Locating a required volume per atom among crystals that contain antimony

Calculations with PBEsol in VASP are used to find which of 9 crystals that contain antimony has a volume per atom of 19.86 Å³ to within 0.60 Å³, treating one candidate at a time.

The candidates are listed below together with their mean atomic mass, which is known in advance.

| candidate | structure | mean atomic mass (u) |
|---|---|---|
| NaSbO3 | R-3 | 38.55 |
| AgSbTe2 | R-3m | 121.21 |
| Co2SbAsS2 | P2_1 | 63.11 |
| Ga5SbP2N2 | R3m | 56.03 |
| Cu2AuSbO4 | P2/m | 63.73 |
| Ga4Sb3P | Cm | 84.39 |
| AlIn6Sb7 | R3m | 112.02 |
| FePd6Sb | P4/mmm | 102.02 |
| In3SbN2 | P3m1 | 82.37 |

Earlier results for crystals that contain antimony show that those with a higher mean atomic mass mostly have a larger volume per atom. This guides the choice of candidates. Beginning with NaSbO3, the calculation yields a volume per atom of 13.16 Å³. Since the value falls short of the target, the next candidate should have a higher mean atomic mass. The calculation for Cu2AuSbO4, whose mean atomic mass is 63.73 u, gives 13.14 Å³. The value for Cu2AuSbO4 lies further from the target than before, although the rule of thumb suggested otherwise. Factors other than the mean atomic mass therefore play a role. The search is continued. To bring the result up, a candidate with a higher mean atomic mass is needed. The next calculation is for Ga4Sb3P, with a mean atomic mass of 84.39 u, and gives 26.28 Å³. On a linear estimate from the last two results, the target corresponds to a mean atomic mass of about 74.30 u. The nearest remaining candidate is In3SbN2, with 82.37 u. It gives 19.95 Å³. This satisfies the tolerance, so the crystal is the one sought. The search required four runs in total.